# Worked example: searching crystals that contain arsenic for a target band gap

We are looking for a band gap of 0.68 eV, within 0.07 eV, among 13 crystals that contain arsenic. The band gap is calculated for one crystal at a time, with SCAN in VASP. All crystal structures were first relaxed with PBE, and the calculations were then done on those structures.

Each candidate's mean atomic mass is known in advance and listed here.

| candidate | structure | mean atomic mass (u) |
|---|---|---|
| Al4As3P | Amm2 | 45.5 |
| Al4AsP3 | Cm | 34.5 |
| Al2SbAs | R3m | 62.7 |
| GaAs | zinc blende | 72.3 |
| Al2In3As4P | R3m | 72.9 |
| In4As2PN | P1 | 81.8 |
| Ga2In3Sb2As3 | R3m | 95.2 |
| Ga4Sb2AsP | Cm | 78.5 |
| BeSnAs2 | R3m | 69.4 |
| GaInSbAs | Pmm2 | 95.3 |
| Ta5As4 | I4/m | 133.8 |
| Al3Ga3Sb2As4 | Cm | 69.4 |
| AlGa2As2P | Imm2 | 57.9 |

Among crystals that contain arsenic, a higher mean atomic mass has mostly gone with a smaller band gap in earlier results, which tells us where to look.

1. The first candidate is Al2In3As4P. Its band gap comes out as 0.44 eV.
2. This is too low, so a crystal with a lower mean atomic mass is chosen next: BeSnAs2, with a mean atomic mass of 69.4 u. It gives 0.22 eV.
3. The value for BeSnAs2 went the wrong way. This shows that the mean atomic mass is only a rough guide. Being below the target, the result points to a lower mean atomic mass. For AlGa2As2P (mean atomic mass 57.9 u), the calculation gave 1.24 eV.
4. Drawing a straight line through the last two points, we expect the target near a mean atomic mass of 64.2 u. The closest candidate left is Al2SbAs, at 62.7 u. Its result is 0.68 eV.

That matches the target of 0.68 eV, so the search ends with this crystal.